The task is to find the biaxial strain in the (111) plane at which CaS (rock salt) has a density of 2.84 g/cm³, to within 0.01 g/cm³. Calculations with LDA, performed in VASP 6.6.1, provide the answer. Only the settings -1.6, -0.8, 0, +0.8 and +1.6 % can be used in the calculations.

At 0 %, the calculation yields 2.78 g/cm³.

It is known that stretching a crystal usually lowers its density. With the present value too low, the search therefore continues with −1.6 %, and the result is 2.84 g/cm³. The result falls within the tolerance, and the search stops after two runs.